The task is to find the share of Te replaced by Se at which the mean nearest-neighbour distance of AlAgTe2 (I-42d) reaches 2.487 Å, within 0.010 Å. This is determined by calculations with r2SCAN in VASP 6.6.1. Calculations are available only at the following settings: 0, 50, 75 and 100 %.

A first calculation at 100 % yields 2.462 Å.
Starting from an end setting gave a result that is too low. The search therefore proceeds in the one direction left open, to 75 %, where the result is 2.492 Å.
The deviation from the target is within the tolerance, which ends the search.